Search for a target effective electron mass among crystals that contain oxygen

The aim is to find, among 10 crystals that contain oxygen, a crystal whose effective electron mass equals 1.1 mₑ to within 0.1 mₑ. Candidates are evaluated successively by LDA calculations with CP2K. The crystal structures were relaxed beforehand with PBEsol.

For each candidate, the minimum direct gap has been determined in earlier calculations. These values are collected below.

```
candidate   structure  minimum direct gap (eV)
Na2SeO3          P321                    4.205
ScAlO3            R3c                    4.747
MgAl2O4        spinel                    5.117
MgGeO3           C2/m                    2.371
KYSn2O6         I-42m                    1.421
Al2Ga2SiO8       C2/m                    3.285
ScAlO3           C2/m                    4.278
ZnSiO3           Ibam                    3.621
MgZn3Cd2O6         Cm                    0.365
Zn3In2GeO8         Cm                    0.909
```

As earlier results for crystals that contain oxygen show, candidates whose minimum direct gap is larger usually have an effective electron mass that is larger as well. The search is steered by this trend. The first candidate is Al2Ga2SiO8, with a calculated effective electron mass of 0.4 mₑ. With the result too low, ScAlO3 (R3c) is selected for its larger minimum direct gap (4.747 eV). Its calculated value is 3.2 mₑ. Drawing a straight line through the last two points, the target corresponds to a minimum direct gap near 3.651 eV. Of those left, ZnSiO3 is closest at 3.621 eV, and its result is 0.5 mₑ. From a straight line through the last two results, a minimum direct gap of about 3.871 eV is expected to meet the target. The remaining candidate nearest to this is Na2SeO3, at 4.205 eV, giving 1.1 mₑ. This identifies the crystal sought, and no further candidates need to be examined.